# Looking through germanium-doped crystals for the target maximum gap near the Fermi level

We search 10 germanium-doped crystals for one with a maximum gap near the Fermi level of 0.525 eV, give or take 0.100 eV, running r2SCAN+rVV10 in the unnamed plane-wave code for one candidate at a time. The distances to the site's neighbours of the candidates come from earlier calculations and are listed below.

```
candidate,crystal structure,defect,mean distance to neighbours (Å)
ZnGa2O4,spinel,"Ge-doped, cell of 28 atoms",2.0896
InAgO2,R-3m,"Ge-doped, cell of 28 atoms",1.9356
InAlN2,P3m1,"Ge-doped, +1.5% biaxial strain in the (0001) plane, cell of 36 atoms",1.8958
Al2Ga2As3P,R3m,"Ge-doped, cell of 32 atoms",2.4520
AlGa2In3N6,Cm,"Ge-doped, cell of 36 atoms",1.9043
Zn2AlCuS4,I-42m,"Ge-doped, cell of 40 atoms",2.4108
MgTe,wurtzite,"Ge-doped, cell of 36 atoms",2.7250
ZrSiO4,I4_1/amd,"Ge-doped, cell of 36 atoms",1.7245
Ta2O5,C2/c,"Ge-doped, cell of 28 atoms",1.9008
ZrS2,CdI2 type,"Ge-doped, cell of 27 atoms",2.8224
```

Among germanium-doped crystals, a larger distance to the site's neighbours mostly goes with a smaller maximum gap near the Fermi level, according to earlier results. The search uses this to pick candidates.

We begin the search at Ge-doped MgTe, which yields 1.566 eV.

We need a lower value and turn to Ge-doped ZrS2, with a larger distance to the site's neighbours of 2.8224 Å. It returns 0.475 eV.

This is the crystal we want, and the search ends.